We look for the share of I replaced by Br that brings the electron affinity of GeI2 (single layer) to 3.707 eV, with a tolerance of 0.010 eV. The calculations use HSE06 as implemented in VASP 6.6.1. We used crystal structures relaxed earlier with PBEsol. Runs can be carried out at 0, 50, 75 and 100 % but not in between or beyond these settings.

At 0 %, the starting point, the result is 3.417 eV. Next came 50 %, which gave 3.683 eV. It was chosen because the first run, made at the outermost setting, had produced a value that was too low, leaving only the settings on one side. Going the right way, but not yet far enough, we take the next run at 75 % and obtain 3.736 eV. Settings 50 % and 75 % are neighbours, and the target of 3.707 eV lies between their results. Both are outside the tolerance, so the search ends here without success. Of the two, 50 % is closer, at 3.683 eV. Joining the two results with a straight line suggests the target would be reached at about 61 %.